We look for a crystal with a density of 4.1 g/cm³ within 0.4 g/cm³ among 12 crystals that contain zinc. Each candidate gets its own r2SCAN calculation in VASP. The table below lists the known mean atomic mass of each candidate.

```json
[
  {"candidate": "HfTaZnPt", "structure": "P4mm", "mean atomic mass (u)": 155},
  {"candidate": "Zn3CdTeSeS2", "structure": "Cm", "mean atomic mass (u)": 72},
  {"candidate": "ZnBe3Se4", "structure": "P-43m", "mean atomic mass (u)": 51},
  {"candidate": "Mg2ZnCd2Se2S3", "structure": "Cm", "mean atomic mass (u)": 59},
  {"candidate": "Zn2AlIn3O8", "structure": "R-3m", "mean atomic mass (u)": 45},
  {"candidate": "ZnCu2PbSe4", "structure": "I-42m", "mean atomic mass (u)": 89},
  {"candidate": "Ba3Ta2ZnO9", "structure": "P-3m1", "mean atomic mass (u)": 66},
  {"candidate": "Sr2ZnP2", "structure": "I4/mmm", "mean atomic mass (u)": 61},
  {"candidate": "Mg3Zn3P4", "structure": "P-43m", "mean atomic mass (u)": 39},
  {"candidate": "TiTaZnPt", "structure": "P4mm", "mean atomic mass (u)": 122},
  {"candidate": "ZnCd2Br4F2", "structure": "Immm", "mean atomic mass (u)": 72},
  {"candidate": "ZnSe", "structure": "P6_3/mmc", "mean atomic mass (u)": 72}
]
```

Earlier results on crystals that contain zinc guide the search. In that group, crystals whose mean atomic mass is higher mostly have a higher density.

The first candidate is ZnCu2PbSe4, and its density comes out as 6.2 g/cm³.

We need a lower mean atomic mass and take Zn3CdTeSeS2, with 72 u. It returns 5.0 g/cm³.

Fitting a straight line to the last two results places the target at a mean atomic mass of about 59 u. Mg2ZnCd2Se2S3, at 59 u, is the closest of those left, and its result is 4.1 g/cm³.

That matches the target 4.1 g/cm³ within the tolerance, and the search stops at this crystal after three runs.